**Matching a target density of states near the Fermi level in LaAu (Cmcm) by varying the thickness of a film with (010) faces**

The thickness of a film with (010) faces is sought at which the density of states near the Fermi level of LaAu (Cmcm) reaches 1.098 states/eV per atom, within 0.020 states/eV per atom. This is answered by calculations with r2SCAN in VASP. Relaxation of the structures was done beforehand, with PBEsol. Available settings: 5.7, 11.4, 17 and 22.7 Å. No other settings can be run.

The first run is made at 11.4 Å. It gives 0.908 states/eV per atom. Too low a value is obtained. One run does not show the direction. A second run is therefore made at 17 Å, with 0.827 states/eV per atom. That step led away from the target. The next run is made at 5.7 Å, giving 1.087 states/eV per atom. This lies within the tolerance of the target. The search is finished after three runs.